Finding the strain along [0001] under uniaxial stress that gives Mg2SiSnO6 (R3) a chosen uniaxial stress

Here the uniaxial stress of Mg2SiSnO6 (R3) should come out at -4.09 GPa, within 0.70 GPa. The unknown is the strain along [0001] under uniaxial stress. We search for it with MACE-MPA-0 runs in MACE. The available settings are -3, -1.5, +1.5 and +3 %. No others can be run.

To begin, we take +3 %. This yields 6.37 GPa. So far the value is too high. Since more stretching needs more tensile stress, the search moves to -1.5 %. The result is -3.69 GPa. The result falls within the tolerance. No further runs are needed.